**Biaxial strain in the (0001) plane needed for a target minimum optical phonon frequency in WC (WC type)**

The question is which biaxial strain in the (0001) plane brings the minimum optical phonon frequency of WC (WC type) to 567 cm⁻¹, within 2 cm⁻¹. It is answered with PBEsol in the unnamed plane-wave code. The data set covers 0, +1, +2 and +3 % and no other settings.

The first run, at 0 %, gives 591 cm⁻¹. At the end setting of the first run, the value was too high. So the search can only move one way. +1 % comes next, with a result of 578 cm⁻¹. The last two runs give a linear estimate of about +1.8 %. The next run is at +2 %, the nearest available setting. It gives 566 cm⁻¹. That is within the tolerance. In total the search took three runs.